Selection of a crystal by minimum optical phonon frequency from crystals of space group R-3m

Which of 8 crystals of space group R-3m has a minimum optical phonon frequency of 114.6 cm⁻¹, within 4.0 cm⁻¹, is determined with rev-vdW-DF2 in CP2K 2026.2, the minimum optical phonon frequency being calculated for one candidate at a time.

Earlier calculations give the following values of the volume per atom for the candidates.

```
candidate  volume per atom (Å³)
Bi2S3                      26.4
LuAgO2                     15.7
Bi2Se3                     29.7
ScGaN2                     10.6
Zr2Si                      21.5
Bi2Te2S                    32.7
Bi2Te3                     36.0
Sc2Te2Se                   27.6
```

Among crystals of space group R-3m, a lower minimum optical phonon frequency is mostly seen where the volume per atom is larger, according to earlier results. This guides the selection. A minimum optical phonon frequency of 49.9 cm⁻¹ is obtained for the first candidate, Sc2Te2Se. The result falls short of the target, and a candidate with a smaller volume per atom is therefore chosen, namely LuAgO2 (15.7 Å³). It yields 69.4 cm⁻¹. This is too low, so a crystal with a smaller volume per atom is taken next: ScGaN2, with 10.6 Å³. It gives 132.2 cm⁻¹. The search ends without a match. The volume per atom of the wanted crystal is placed between 10.6 Å³ and 15.7 Å³ by the results so far and by the rule that guided the search. None of the candidates not yet tried lies in that range. Closest was ScGaN2, at 132.2 cm⁻¹.